## Finding the biaxial strain in the (0001) plane that gives RbYS2 (R-3m) a chosen minimum direct gap

For RbYS2 (R-3m) I look for the biaxial strain in the (0001) plane at which the minimum direct gap comes to 2.57 eV, within 0.01 eV, using PBEsol calculations in GPAW. Keep in mind that the only settings I am able to compute are -3, -2, -1 and 0 %.

The first run, at 0 %, gives 2.83 eV. My first run used a setting at one end of the range, and the value came out too high. That leaves settings on one side only, so I try -1 % next, which gives 2.75 eV.

A straight line through the last two runs reaches the target at about -3.2 %. The nearest setting available is -3 %, which gives 2.57 eV. That is within the tolerance, so I stop here.